## Tuning the density of ZrHfO4 (Pc) by means of the biaxial strain in the (100) plane

Target: a density of 8.046 g/cm³ for ZrHfO4 (Pc), within 0.020 g/cm³. The setting varied is biaxial strain in the (100) plane, and each run is carried out with PET-OMAD-S in UPET. The workflow supports runs at the following settings only: -1.5, -0.75, 0, +0.75 and +1.5 %.

A first calculation at +1.5 % returns 7.904 g/cm³. Because stretching a crystal usually lowers its density and the current value is too low, the workflow selects +0.75 % as the next setting. It returns 7.978 g/cm³. A linear estimate from the last two results puts the target at roughly +0.06 %, so the next run is at 0 %. It gives 8.055 g/cm³. The result is close enough to 8.046 g/cm³, and the search stops here after three runs.

The table below lists every run described above, in the order in which it was carried out.

| strain (%) | density (g/cm³) |
|---|---|
| 1.5 | 7.904 |
| 0.75 | 7.978 |
| 0 | 8.055 |